For BeSe (zinc blende), the strain along [110] under uniaxial stress that gives a mean nearest-neighbour distance of 2.2234 Å, within 0.0001 Å, is sought with PBEsol calculations in VASP 6.6.1. Only the settings -2.4, -1.2, 0, +1.2 and +2.4 % are available for runs.

The search starts at +2.4 % and gets 2.2237 Å. So far the result is too high, and stretching a crystal usually moves its atoms apart. The search therefore moves to +1.2 %: 2.2236 Å. The last two runs, joined by a straight line, point to about −1.2 %. −1.2 % is the closest available and gives 2.2137 Å.

One side of the target is at −1.2 %, the other at +1.2 %. The run at 0 %, between them, gives 2.2233 Å. This is within tolerance of the target, 2.2234 Å, and the search ends after four runs. By interpolation, about +0.40 % would give exactly 2.2234 Å.